# Which biaxial strain in the (001) plane gives SrZrGa4Pd4 (P4mm) the volume per atom we want

We want the biaxial strain in the (001) plane at which SrZrGa4Pd4 (P4mm) has a volume per atom of 18.618 Å³, give or take 0.020 Å³. I used PET-OMat-S in UPET 0.3.1 to find it. At the moment the only settings I can compute are -4.5, -3, -1.5 and 0 %.

Starting at 0 %, I got 18.964 Å³.

Right now the value is too high. Since stretching a crystal usually gives it more volume, I moved to -3 %. The value there is 18.745 Å³.

Drawing a straight line through the last two points puts the target near -4.7 %. The nearest setting I can use is -4.5 %. It gives 18.630 Å³.

That result meets the target within the tolerance. No further runs are needed.